For Ga2InP3 (P3m1), we seek the biaxial strain in the (0001) plane that yields a minimum direct gap of 0.845 eV to within 0.005 eV, by means of PBEsol calculations in SIESTA. Runs are available exclusively at 0, +0.5, +1 and +1.5 %, and no intermediate settings were examined.

An initial run at 0 % yields 0.957 eV. With the extreme setting yielding an excessive value in the first run, the remaining candidates all lie on a single side. The subsequent calculation at +0.5 % returns 0.923 eV.

The last two runs, joined by a straight line, indicate a setting of about +1.65 %. The nearest available choice is +1.5 %, returning 0.848 eV. With 0.848 eV at +1.5 %, the target is met after three runs.